Candidates: 8 crystals of space group P4/nmm. Wanted: an elastic constant C13 of 35.4 GPa, allowing 1.0 GPa. Each is calculated in turn with PBE+D3(BJ) in VASP 6.6.1.

Table of volumes per atom for the candidates, taken from earlier calculations:

| candidate | volume per atom (Å³) |
|---|---|
| BiIO | 24.330 |
| InBi | 29.486 |
| LuBiS2O | 20.687 |
| YBiS2O | 21.048 |
| LaIO | 25.653 |
| BiClO | 18.647 |
| ZrSiTe | 20.725 |
| ZrSnTe | 23.737 |

In earlier results for crystals of space group P4/nmm, a lower elastic constant C13 was mostly found together with a larger volume per atom. This steers the choice.

Began with BiIO and got 17.2 GPa. Since the last result is too low, tried LuBiS2O (a smaller volume per atom, 20.687 Å³) and got 37.6 GPa. Linear estimate from the last two results: target near a volume per atom of 21.080 Å³. Closest remaining candidate is YBiS2O (21.048 Å³). Result: 36.1 GPa. This crystal meets the target of 35.4 GPa. Search ended after three runs.